### The mean nearest-neighbour distance of HfSnO4 (R-3m) as a function of pressure

We want to find the pressure at which the mean nearest-neighbour distance of HfSnO4 (R-3m) comes to 2.152 Å, to within 0.001 Å, and use PBEsol calculations in VASP for this purpose. The calculations can only be run at the following settings: 0, 2.5, 5 and 7.5 GPa.

Our first run is at 0 GPa. It gives 2.171 Å.

As pressure usually brings the atoms closer together, and the present value is too high, the search moves towards 5 GPa. With this setting we obtain 2.159 Å.

A linear estimate based on the last two runs places the target at roughly 7.9 GPa. At 7.5 GPa, the closest setting we can use, the result is 2.152 Å.

The result therefore meets the target of 2.152 Å within the tolerance, and we end the search.